## Finding the biaxial strain in the (001) plane that gives ZnSiN2 (Pna2_1) its wanted mean nearest-neighbour distance

At which biaxial strain in the (001) plane does the mean nearest-neighbour distance of ZnSiN2 (Pna2_1) reach 1.8179 Å, within 0.0007 Å? Calculations with PBEsol+D3 in SIESTA answer this. Only the settings -0.5, 0, +0.5 and +1 % are available for a run, and the search stays within them.

We start at 0 % and obtain 1.8139 Å.

So far the value is too low. We know that stretching a crystal usually moves its atoms apart. This points to +0.5 % as the next setting, and it yields 1.8184 Å.

With this value inside the tolerance, no further run is needed.